The task is to identify, among 9 crystals of three elements, one with an effective electron mass of 0.18 mₑ within 0.02 mₑ. Calculations with PBE in GPAW 26.7.0 are carried out for one candidate at a time. The structures used here were relaxed beforehand with PBEsol. The candidates and their minimum direct gaps, as known from earlier calculations, are summarised below.

```
candidate	structure	minimum direct gap (eV)
Li4SiO4	Cmcm	5.50
Zn6SeS5	P3m1	1.67
Y3ClO4	P4/mmm	2.14
SiSnC2	P3m1	1.98
CaSnO3	cubic perovskite	2.81
Ta3SbO10	Pmm2	1.98
Ga2InP3	Cm	1.18
Si3Ge3N8	C2	3.04
ScGaN2	R3m	2.41
```

The choice among the candidates draws on earlier results for crystals of three elements, in which those with a larger minimum direct gap mostly also have a larger effective electron mass. The search started from CaSnO3, for which the calculated effective electron mass is 0.23 mₑ. The result lies above the target. Accordingly, ScGaN2 was selected, whose minimum direct gap of 2.41 eV is smaller. Its calculation yielded 0.22 mₑ. The last result is too high, so a crystal with a smaller minimum direct gap was taken next: Y3ClO4, with a minimum direct gap of 2.14 eV. It gave 0.53 mₑ. The result for Y3ClO4 moved away from the target, contrary to the rule of thumb, which indicates that minimum direct gap is not the only factor. The search continues. Since the value exceeds the target, the next candidate was chosen with a smaller minimum direct gap. This is Zn6SeS5, at 1.67 eV, and the result was 0.17 mₑ. This identifies the crystal sought, and no further candidates need to be examined.